### Screening crystals of three elements by density

Calculations with PBEsol in GPAW 26.7.0 are run on one candidate at a time to find which of 11 crystals of three elements has a density of 5.074 g/cm³, within 0.200 g/cm³. The known mean atomic masses of the candidates are given in the table that follows.

```
candidate          mean atomic mass (u)
Mn3Ir3Sn2 (P4mm)                 122.36
MnCoB2 (Pmn2_1)                   33.87
AlCoRh (P3m1)                     62.94
ScCu2Pd (P4/mmm)                  69.62
Ga5SbAs6 (P3m1)                   76.66
Hg2SeS (R-3m)                    128.05
Si2Ge3Sn (Imm2)                   65.46
Ga3AlN4 (P3m1)                    36.52
MnFePd6 (Fm-3m)                   93.66
WPbSe4 (I4_1/a)                  117.82
Li2AgSn (Heusler)                 60.12
```

Earlier results for crystals of three elements show that those with a higher mean atomic mass mostly have a higher density, and this guided the choice of candidates.

The search begins with WPbSe4, and the calculation gives 7.031 g/cm³. The result is too high. A crystal with a lower mean atomic mass is chosen next, namely MnFePd6, with 93.66 u, and the calculation gives 10.962 g/cm³. The result for MnFePd6 moved away from the target, against the rule of thumb, which shows that the mean atomic mass is not all that matters. The search continues from here. Since the value lies above the target, the search moves to a lower mean atomic mass and takes Ga3AlN4 (36.52 u), which yields 5.267 g/cm³. That result matches the target of 5.074 g/cm³, so this crystal is the one that was sought.